### Tuning the band gap of SrSe (rock salt) by shear strain between [001] and [110]

For SrSe (rock salt), the shear strain between [001] and [110] is sought at which the band gap equals 1.72 eV within 0.01 eV. All runs use LDA in VASP 6.6.1. Calculations are available only at the following settings: 0, +2.25, +4.5 and +6.75 %.

At 0 %, the starting point, the result is 1.88 eV. Too high a value at the very first setting, which lies at one end of the range, leaves settings on one side only. Of these, +4.5 % is tried next and gives 1.78 eV. The last two runs, joined by a straight line, point to roughly +7.2 %. +6.75 % is the closest setting available and yields 1.72 eV. That result meets the target of 1.72 eV within the tolerance, so no further runs are needed.